We wish to know the share of As replaced by P at which the mean nearest-neighbour distance of CaHgAs (P-62m) comes to 2.8644 Å, give or take 0.0040 Å. Calculations with PBEsol, carried out in VASP, will settle the question. It should be borne in mind that the computations are limited to 0, 33.3, 66.7 and 100 %.

The first run, at 33.3 %, gives 2.8897 Å. Too high so far. To learn which way the value moves, we add a run at 100 %, which yields 2.8643 Å. This meets the target of 2.8644 Å within the tolerance, and the search ends after two runs. To hit 2.8644 Å exactly, interpolation between the runs points to a setting of about 99.7 %.